Which of 11 crystals of the WC type has a volume per atom of 15.016 Å³, within 0.700 Å³? Candidates are calculated one at a time with PBEsol using GPAW.

Each candidate has a known mean atomic mass. These values are listed here.

```
candidate,mean atomic mass (u)
VC,31.5
AlCo,43.0
HgPb,203.9
NbRu,97.0
AgMo,101.9
NiCu,61.1
AlN,20.5
AlAg,67.4
ZnHg,133.0
FeCo,57.4
MgPb,115.8
```

Candidates are chosen with one trend in mind. In earlier results for crystals of the WC type, those with a higher mean atomic mass mostly show a larger volume per atom.

First, ZnHg is calculated. It gives 18.933 Å³.

The last result is too high. A lower mean atomic mass should help, so AgMo (101.9 u) is calculated. It gives 15.854 Å³.

The linear estimate for the mean atomic mass is about 93.4 u. Of the remaining crystals, NbRu is closest, at 97.0 u. The value is 15.322 Å³.

This crystal meets the target. No further candidates were checked.